Goal: find the share of Hf replaced by Ge that brings the density of Hf3N2O3 (Cmcm) to 9.2 g/cm³ within 0.2 g/cm³, using r2SCAN+rVV10 calculations in the unnamed plane-wave code. For this check, calculations are possible at 0, 33.3, 50, 83.3 and 100 % only, and I cannot add intermediate settings.

The first run, at 100 %, gives 5.8 g/cm³. I began at one end of the available settings. The value was too low, so the only settings left to try were on one side, and I continued with 50 %. It gave 7.6 g/cm³. From the last two runs, a linear estimate points to about 6 %, so I chose 0 % as the nearest available setting. It gives 9.2 g/cm³. This is close enough to the target of 9.2 g/cm³, and the search ends after three runs.